For SnH5CI3N2 (Amm2), the task is to find the strain along [010] under uniaxial stress at which the volume per atom comes to 22.20 Å³, give or take 0.02 Å³. The runs were done with SevenNet-l3i5 in SevenNet. Since the calculations can only be done at -1.5, 0, +1.5 and +3 %, the question really comes down to which of these settings gets closest.

A first run at +1.5 % gives 22.03 Å³.

The current result is too low, and stretching a crystal usually gives it more volume. Putting those two together, the next setting to try was +3 %. It gave 22.20 Å³. Since this is within the tolerance, the search is finished, with two runs in total.